The question was at which pressure the minimum direct gap of MgSe (rock salt) comes to 4.8 eV, within 0.1 eV. I answered it by calculations with r2SCAN in the unnamed code. Only the settings -2, -1, 0, 0.9, 2.1, 4.5, 9, 15, 22.5 and 30 GPa can be run, and no values in between.

I began at 0 GPa, which gave 3.4 eV. This value is too low. As one run does not show which way to go, I tried 2.1 GPa next, which gave 3.7 eV.

Drawing a straight line through the last two results, one arrives at about 9.80 GPa. The closest setting available is 9 GPa, and it gave 4.3 eV. A linear estimate from the last two runs places the target at about 14.75 GPa. I ran the nearest available setting, 15 GPa, and obtained 4.7 eV. As this is within the tolerance, no further runs were needed. The search took four runs in total.